Target: a formation energy of -0.4254 eV/atom within 0.0100 eV/atom, among 10 crystals that contain aluminium. Each candidate is calculated in turn with PBEsol in VASP 6.6.1. The volume per atom of the candidates, from earlier calculations:

```
candidate      structure  volume per atom (Å³)
Al2Ga3InAs4N2         Cm                 18.77
Al3In3Sb3As2P         Cm                 27.85
Al4GaSb3P2           R3m                 25.41
LaAl2Ge2           P-3m1                 22.00
Al3GaAs3P           Pmm2                 22.21
YSc2AlGa4N8        I-4m2                 12.75
AlInP2            Pmc2_1                 22.74
YAl2Ga2InAs6          Cm                 25.24
Al5Ni2Cu2Ir           Cm                 13.58
MnAl2Ir           P4/mmm                 12.88
```

Earlier results for crystals that contain aluminium show that a larger volume per atom mostly goes with a higher formation energy. This guides the choice of candidates.

1. Starting with Al3In3Sb3As2P: formation energy -0.1629 eV/atom.
2. The result is too high, which points to a smaller volume per atom. The next candidate is therefore LaAl2Ge2, with a volume per atom of 22.00 Å³, and it gives -0.4974 eV/atom.
3. The last two results, joined linearly, point to a volume per atom of about 23.26 Å³. Of those left, AlInP2 is closest (22.74 Å³). Result -0.3799 eV/atom.
4. The value is above the target, so the next candidate has a smaller volume per atom. This is Al3GaAs3P (22.21 Å³), which gives -0.4272 eV/atom.

Match found after four runs: this crystal meets -0.4254 eV/atom within tolerance.